Calculations with WC in SIESTA 5.4.2 determine the strain along [100] under uniaxial stress at which the volume per atom of Al2In2As3N (Pm) comes to 21.45 Å³, within 0.02 Å³. Runs are available only at -2.4, -1.2, 0, +1.2 and +2.4 %.

The first run, at 0 %, gives 21.53 Å³. It is known that stretching a crystal usually gives it more volume. The value so far being too high, −2.4 % was chosen next and gave 21.38 Å³. A straight line through the last two runs reaches the target at about −1.3 %. The nearest available setting, −1.2 %, gives 21.46 Å³. This is within the tolerance. The search ends after three runs.